At which biaxial strain in the (0001) plane does the mean nearest-neighbour distance of Al2AsP (P3m1) reach 2.3791 Å, within 0.0010 Å? Calculations with LDA in GPAW answer this. Calculations are available only at 0, +1.2, +2.4 and +3.6 %.

Starting at +3.6 % gives 2.4073 Å.

With the value too high and given that stretching a crystal usually moves its atoms apart, the next run uses +2.4 %. It gives 2.4000 Å.

The last two runs, joined by a straight line, reach the target at about -1.0 %. The run at 0 %, the nearest setting, yields 2.3791 Å.

The target of 2.3791 Å is met at 0 % with 2.3791 Å, after three runs.